**Screening crystals of four elements for a target minimum direct gap**

To find a minimum direct gap of 1.29 eV, within 0.10 eV, among 14 crystals of four elements, we calculate the minimum direct gap of single candidates in turn, with r2SCAN in VASP. The crystal structures used here had been relaxed beforehand with LDA.

For every candidate the mean atomic mass is known beforehand, and we list it below.

| candidate | structure | mean atomic mass (u) |
|---|---|---|
| Sc2GeTe2Se2 | Imm2 | 82.24 |
| GaInCu2O4 | P2/m | 46.95 |
| NaLaZr2O6 | Fm-3m | 44.03 |
| BaCaTi2O6 | P4/mmm | 36.91 |
| AlIn3B2N6 | P31m | 39.76 |
| La2TiRuO6 | Fm-3m | 52.28 |
| Y6ScGaN8 | C2/m | 47.51 |
| ZnCd2Hg3Te6 | Cm | 138.13 |
| Zn4Si3GeP8 | P-4 | 41.64 |
| MgSnBi2O6 | R3 | 65.70 |
| ZrHfPb2O6 | Pmm2 | 78.01 |
| Mg2SiGeN4 | Pc | 25.67 |
| Ti2SnPbO6 | P4/mmm | 51.76 |
| LaYSc2O6 | P-3m1 | 41.37 |

We let earlier results for crystals of four elements guide the choice. In those, a higher mean atomic mass mostly came with a smaller minimum direct gap. The first candidate is Ti2SnPbO6, and its minimum direct gap comes out as 1.45 eV. Since we are above the target, we choose a crystal with a higher mean atomic mass. La2TiRuO6, at 52.28 u, gives 1.19 eV. This value is within the tolerance, so this crystal is the one we wanted.